The aim of this part was to find the pressure at which the minimum direct gap of Ba2Bi2O5 (P2_1/c) reached 2.97 eV, within 0.01 eV. To answer this, calculations were run with HSE06 in VASP. For the geometry, structures that had previously been relaxed with r2SCAN were used. The only settings at which runs could be carried out were 0, 1.5, 3 and 4.5 GPa.

A first run was made at 0 GPa. It gave 3.02 eV. The value from the first run was too high, and that run had been made at one end of the range of settings. This left only settings on one side, and of these 3 GPa was run next, giving 2.95 eV.

A linear estimate from the last two runs put the target at about 2.1 GPa. The closest setting available was 1.5 GPa, and the run there gave 2.97 eV. The result was within the tolerance, and the search ended here after three runs.